## Searching crystals that contain indium for one with the wanted minimum direct gap

Here is the search for a minimum direct gap of 1.2 eV, within 0.1 eV, among 9 crystals that contain indium. The minimum direct gap was calculated for one candidate at a time, with revTPSS in VASP. The structures had already been relaxed with r2SCAN before any of these calculations. The table below lists each candidate together with its mean atomic mass, known beforehand.

<table>
<tr><th>candidate</th><th>mean atomic mass (u)</th></tr>
<tr><td>GaIn3P4 (R3m)</td><td>67.26</td></tr>
<tr><td>YScIn2N4 (Cm)</td><td>52.44</td></tr>
<tr><td>Sc5AlInN7 (Cm)</td><td>33.19</td></tr>
<tr><td>Ga3InAs2P2 (P3m1)</td><td>66.97</td></tr>
<tr><td>Al2Ga3InSb6 (Cm)</td><td>92.38</td></tr>
<tr><td>Al2Ga3InN6 (Cm)</td><td>38.50</td></tr>
<tr><td>Sc2AlIn2N5 (R-3m)</td><td>41.66</td></tr>
<tr><td>Al2Ga3InP6 (Cm)</td><td>46.98</td></tr>
<tr><td>Al2Ga3InAs6 (Cm)</td><td>68.96</td></tr>
</table>

Within crystals that contain indium, earlier results point to a smaller minimum direct gap for those with a higher mean atomic mass in most cases, so I used that as a guide.

First up was Sc2AlIn2N5, at 1.8 eV. Since the result is above the target, I picked Ga3InAs2P2, whose mean atomic mass is higher, at 66.97 u. It came out at 0.3 eV. A linear estimate based on the last two runs points to a mean atomic mass of about 51.78 u, so I took YScIn2N4, whose mean atomic mass of 52.44 u is the nearest remaining. It gave 1.2 eV. So this is the crystal in question, and the search ended after three runs.